### Candidates among crystals that contain phosphorus with a prescribed band gap

Which of 10 crystals that contain phosphorus has a band gap of 1.665 eV, within 0.050 eV? Candidates were calculated one after another with G0W0@PBE in VASP 6.6.1. Each structure had been relaxed with PBEsol before the present calculations. For every candidate, the mean atomic mass is available beforehand, as listed below.

| candidate | structure | mean atomic mass (u) |
|---|---|---|
| In4AsP3 | Amm2 | 78.39 |
| Al5GaP6 | P31m | 32.54 |
| Al4SbAsP2 | Cm | 45.82 |
| AlGa3As2P2 | Pm | 55.99 |
| Ga2B2PN3 | P3m1 | 29.26 |
| AlTlAsP | P3m1 | 84.31 |
| Al4As3P | Pmm2 | 45.46 |
| Al2Ga2As3P | Amm2 | 56.14 |
| Ca3PN | Pm-3m | 33.04 |
| In5AsP4 | I-4 | 77.29 |

In earlier results for crystals that contain phosphorus, those with a higher mean atomic mass were mostly found to have a smaller band gap, and the candidates were selected accordingly.

The first candidate, Al5GaP6, gives a band gap of 2.498 eV. Next, AlGa3As2P2 was chosen for its higher mean atomic mass of 55.99 u, since the previous value was too high. It yields 1.915 eV. With the value above the target, we turned to Al2Ga2As3P, whose mean atomic mass is higher at 56.14 u, giving 1.813 eV. Being too high, the value calls for a higher mean atomic mass. For In4AsP3, with 78.39 u, the result is 0.840 eV. Being too low, the value calls for a lower mean atomic mass. For In5AsP4, with 77.29 u, the result is 0.905 eV. With the results in hand and the search rule applied, the wanted crystal is expected to have a mean atomic mass between 56.14 u and 77.29 u. Among the candidates not yet tried, none lies in that range, and the search therefore ends here. The closest value was found for Al2Ga2As3P, namely 1.813 eV.